**Finding a crystal with a given lattice parameter a among crystals of space group P-4m2**

We searched 8 crystals of space group P-4m2 for one with a lattice parameter a of 3.4819 Å, within 0.0300 Å, computing the lattice parameter a of each candidate in turn with AM05 in Quantum ESPRESSO.

We already had the mean atomic mass of each candidate, listed here.

| candidate | mean atomic mass (u) |
|---|---|
| In4As3P | 89 |
| YGaN2 | 47 |
| Zn2TeSe | 84 |
| LaNbO4 | 49 |
| Al4As3P | 45 |
| Cd2SeS | 84 |
| GeSiC2 | 31 |
| Ga4As3P | 67 |

The choice is guided by earlier results for crystals of space group P-4m2, in which a higher mean atomic mass mostly came with a larger lattice parameter a.

The search began with Zn2TeSe, with a result of 4.1558 Å. The result exceeds the target, so the next choice was YGaN2, with its lower mean atomic mass of 47 u. It gives 3.4625 Å. This is within the tolerance, so the crystal sought has been found after two runs.